We want to find the strain along [010] under uniaxial stress at which Sc3Zn2Ga3CdO12 (Cm) has a minimum direct gap of 2.123 eV, to within 0.006 eV, using PBEsol calculations in Quantum ESPRESSO 7.5. Calculations are available only at the following settings: -3, -2, -1 and 0 %.

Starting at −2 %, the result is 2.135 eV. The value is above the target, but a single run does not show the direction, so we try −3 % next and obtain 2.106 eV. The search ends without a match. The target of 2.123 eV lies between the results for −3 % and −2 %, two neighbouring settings, yet neither is close enough. Of the two, −2 % comes nearest, with 2.135 eV. Interpolating linearly between them places the target at roughly −2.4 %.